My question here is simple: what biaxial strain in the (0001) plane brings the volume per atom of Co2NiRu2Si10 (R3m) to 13.832 Å³, give or take 0.020 Å³? To find out, I ran PBEsol calculations in VASP. I could only run the calculations at 0, +1, +2 and +3 %, so the answer has to come from those settings.

I began with 0 %, which gives 13.465 Å³. So far the value was too low. It is well established that stretching a crystal usually gives it more volume, so the next setting to try was +2 %, and it gave 13.762 Å³. Right direction, not far enough. The next run, at +3 %, gives 13.880 Å³. No available setting meets the target of 13.832 Å³ within the tolerance. It sits between the results for +2 % and +3 %, which are neighbours, and the nearer one is +3 % at 13.880 Å³. Interpolating linearly between the two puts the target at about +2.6 %.